I wanted the biaxial strain in the (100) plane at which Cu2AgSn (Amm2) has a volume per atom of 15.17 Å³, to within 0.02 Å³. To find it, I ran PBEsol in Quantum ESPRESSO 7.5. Runs are possible at -1.5, -0.75, 0, +0.75 and +1.5 % and at no other settings.

I started at 0 %, which gives 15.38 Å³.
The result so far is too high. Since stretching a crystal usually gives it more volume, I moved to -0.75 %, which gives 15.28 Å³.
From a linear estimate over the last two runs, the target should be near -1.57 %. The nearest setting I can use is -1.5 %: 15.17 Å³.
This meets the target of 15.17 Å³ within the tolerance, and I stopped after three runs.

All runs mentioned so far, in the order I made them:

```
strain (%)  volume per atom (Å³)
0                          15.38
-0.75                      15.28
-1.5                       15.17
```